Here 16 crystals of space group F-43m are searched for a formation energy of -0.509 eV/atom, within 0.100 eV/atom, with one candidate at a time calculated by PBEsol in Quantum ESPRESSO 7.5.

Earlier calculations provide the mean nearest-neighbour distance for every candidate, as collected in the following table.

```
candidate	mean nearest-neighbour distance (Å)
MgHfTiPbO6	2.115
Li2GaPd	2.601
BaSrFeCuO6	2.057
TiV4Mo	2.599
BaSrZrTiO6	2.155
MgZnAl4Se8	2.507
CsNaNiF6	2.057
ScAlCdAu	2.870
Sc4ZnCdO8	2.073
CsRbSnCl6	2.709
CsKPtF6	2.201
TiCo4Mo	2.436
NaTlGeF6	2.001
AgAu2Sn	2.885
CsRbNiF6	2.078
LiTlGeF6	1.978
```

The choice is guided by earlier results for crystals of space group F-43m: in these, a larger mean nearest-neighbour distance mostly comes with a higher formation energy. Calculated first, BaSrZrTiO6 gives -3.304 eV/atom. Too low a result calls for a larger mean nearest-neighbour distance, and AgAu2Sn, with 2.885 Å, gives -0.037 eV/atom. On a straight line through the two latest results, the target lies near a mean nearest-neighbour distance of 2.780 Å. Among the remaining candidates, CsRbSnCl6 (2.709 Å) is closest and yields -1.585 eV/atom. By a linear estimate from the last two results, the target corresponds to a mean nearest-neighbour distance of about 2.831 Å. The closest remaining candidate, ScAlCdAu at 2.870 Å, gives -0.418 eV/atom. Since this is within the tolerance of the target value, this crystal is the one that was looked for, found after four runs.